At which pressure does the lattice parameter c of Ge2SeS (R-3m) reach 18.8269 Å, to within 0.0090 Å? Calculations with r2SCAN in GPAW are used to find out. The choice of settings is limited to 0, 0.5, 1 and 2 GPa, and no further values can be calculated.

At 0 GPa, the starting point, the result is 19.0014 Å. As things stand the result is too high. We know that pressure usually shortens the lattice parameters, and this points towards 0.5 GPa. That setting gives 18.9633 Å. From the last two runs, a linear estimate places the target near 2.29 GPa. The run at 2 GPa, the nearest available, yields 18.8292 Å. Since this is close enough to 18.8269 Å, the search ends at this point.